The task is to find the biaxial strain in the (001) plane at which Zr2HfTiO8 (Pm) has an effective electron mass of 1.11 mₑ, to within 0.01 mₑ. Each run uses PBEsol in GPAW. Runs can only be done at -3, -1.5, 0, +1.5 and +3 %. Nothing in between is available.

The first run, at -1.5 %, gives 1.20 mₑ. Too high so far, and one run alone gives no direction. At +1.5 %, the second run yields 1.14 mₑ. The linear estimate from the last two runs puts the target near +3.0 %. We run at +3 %, the closest setting, and obtain 1.11 mₑ. The target of 1.11 mₑ is met within the tolerance, and the search finishes after three runs.